Using the shear strain between [001] and [110] to reach a given mean nearest-neighbour distance for BaSrZrHfO6 (P4/nmm)

We look for the shear strain between [001] and [110] that brings the mean nearest-neighbour distance of BaSrZrHfO6 (P4/nmm) to 2.2247 Å, with a tolerance of 0.0005 Å, using PBEsol calculations in VASP 6.6.1. Calculations can only be run at the following settings: 0, +1.5, +3 and +4.5 %.

At 0 %, the first calculation gives 2.2281 Å.

At the extreme setting the value is too high. With no setting further out to try, the search has to continue on the opposite side, and +1.5 % is the next candidate. Its result is 2.2247 Å. That is within the tolerance, so the search finishes after two runs.